Finding the biaxial strain in the (0001) plane at which GaSe (R3m) reaches a target mean nearest-neighbour distance

For GaSe (R3m), we searched for the biaxial strain in the (0001) plane yielding a mean nearest-neighbour distance of 2.4589 Å within 0.0009 Å, with each run calculated at the PBE+D3(BJ) level in GPAW. Runs can be carried out only at -1.6, -0.8, 0, +0.8 and +1.6 %, with no intermediate settings.

A first calculation at −1.6 % gives a value of 2.4573 Å. With the current value too low, the choice of the next setting follows from the fact that stretching a crystal usually moves its atoms apart. Accordingly, 0 % is calculated next and yields 2.4666 Å.

The target thus lies between the results at −1.6 % and 0 %, so the next run was made at −0.8 %, between the two, giving 2.4619 Å. No available setting reproduces 2.4589 Å within the tolerance. The results for the neighbouring settings −1.6 % and −0.8 % enclose the target, and the one for −1.6 %, 2.4573 Å, comes closest. Interpolating linearly between them places the target at about −1.32 %.